Progress on finding the share of In replaced by Al that gives Ga3InSeS3 (P3m1) the wanted lattice parameter c

We have been determining, by calculation with PBE+D3(BJ) in GPAW, which share of In replaced by Al gives Ga3InSeS3 (P3m1) a lattice parameter c of 15.7178 Å to within 0.0080 Å. Only the settings 0, 33.3, 66.7 and 100 % were available for runs, and no values between them have been computed.

We began at 33.3 % and obtained 15.8225 Å. The result lay too high. To learn which way to move, we ran a second calculation at 0 %, giving 15.8665 Å. Since the previous step led away from the target, the next run was placed on the opposite side, at 66.7 %, giving 15.7665 Å. From a linear estimate based on the last two runs we expected the target at about 99 %, so we ran at 100 %, the closest setting available, and obtained 15.7125 Å. This lies within the tolerance, so the search ended here after four runs.